Finding the pressure that gives AgHF2 (R-3m) a target minimum direct gap

At which pressure does the minimum direct gap of AgHF2 (R-3m) reach 3.736 eV, within 0.010 eV? We answer this with HSE06@PBE calculations in GPAW. All structures had first been relaxed using PBEsol. The available settings are 0, 4, 8 and 12 GPa. No other settings can be run.

At 8 GPa, the first run gives 3.692 eV. This lies below the target. A second setting, 0 GPa, is tried to find the direction. The result is 3.538 eV. A linear estimate from the last two runs puts the target near 10.3 GPa. We run at 12 GPa, the closest setting, and get 3.734 eV. This is within the tolerance, so the search ends.